The pressure that gives ZnSnO3 (R32) a chosen density

For ZnSnO3 (R32), the aim is to locate the pressure at which the density equals 7.09 g/cm³ within 0.03 g/cm³. The runs below were done with PBE+D3(BJ) in CP2K 2026.2. For this question the available runs cover 0, 5, 10 and 15 GPa only.

At 5 GPa, the starting point, the calculation yields 6.71 g/cm³. So far the result is too low. It is known that pressure raises the density, so 10 GPa is the natural next step, and it gives 6.90 g/cm³. A linear estimate from the last two results puts the target near 15.0 GPa, so the next run is at 15 GPa, the closest setting available, and gives 7.07 g/cm³. This result lies within the tolerance, and the search ends.